## Which pressure gives Si2GeSnO8 (Cmmm) the density we want

This search looks for the pressure that gives Si2GeSnO8 (Cmmm) a density of 5.685 g/cm³, within 0.020 g/cm³. All runs use rigid-ion Morse in LAMMPS 22 Jul 2025. The available settings are 0, 5, 10, 15 and 20 GPa, and no others can be run.

Our first run is at 0 GPa, with a result of 5.497 g/cm³. So far the result is too low. The physics helps here: pressure raises the density. Following that, we go to 5 GPa, which gives 5.593 g/cm³. A straight line through the last two runs reaches the target at about 9.8 GPa. The nearest available setting is 10 GPa, which gives 5.683 g/cm³. This falls inside the tolerance, so the search is finished.

For reference, this is the full list of runs, oldest first:

```
pressure (GPa),density (g/cm³)
0,5.497
5,5.593
10,5.683
```